MgSnAs2 (R3m): mean nearest-neighbour distance against strain along [11-20] under uniaxial stress

We search for the strain along [11-20] under uniaxial stress that brings the mean nearest-neighbour distance of MgSnAs2 (R3m) to 2.6352 Å. The tolerance is 0.0005 Å. All runs use PBE in SIESTA. Runs are possible only at -1.5, -0.75, 0, +0.75 and +1.5 %.

A run at -1.5 % comes first. It gives 2.6263 Å. So far the result is too low. Since stretching a crystal usually moves its atoms apart, the next run uses 0 %. The result is 2.6332 Å. A straight line through the last two runs reaches the target at about +0.43 %. The nearest available setting is +0.75 %. It gives 2.6343 Å. The last two runs, joined by a straight line, hit the target near +1.36 %. The closest available setting is +1.5 %, which gives 2.6355 Å. The tolerance is met, so the search ends. It took four runs in total.